# Selecting from crystals that contain nitrogen by effective electron mass

One candidate at a time, the effective electron mass of 11 crystals that contain nitrogen is calculated with WC in FLEUR until one lies within 0.010 mₑ of 0.089 mₑ. Relaxation of the crystal structures had been done beforehand with PBEsol.

The table below lists the minimum direct gap for each candidate, taken from earlier calculations.

```
candidate	structure	minimum direct gap (eV)
YScAl2N4	R-3m	1.511
Y2GaN3	I4/mmm	0.704
Zr3N4	I-43d	0.779
ScGaInN3	Imm2	1.396
YScGaN3	P3m1	1.731
YIn2N3	Immm	0.622
ScInN2	I4_1/amd	1.786
ScGaInN3	P3m1	1.749
Sc6AlInN8	C2/m	0.528
YGa2N3	Immm	0.968
YGaN2	R-3m	1.911
```

Earlier results for crystals that contain nitrogen show that those with a larger minimum direct gap mostly have a larger effective electron mass, and this guides the choice.

First in line is YScGaN3, whose effective electron mass is 0.353 mₑ.

This is too high, so a crystal with a smaller minimum direct gap is next: YIn2N3, with 0.622 eV. It gives 0.094 mₑ.

Here the search stops, since this crystal meets the target within the tolerance.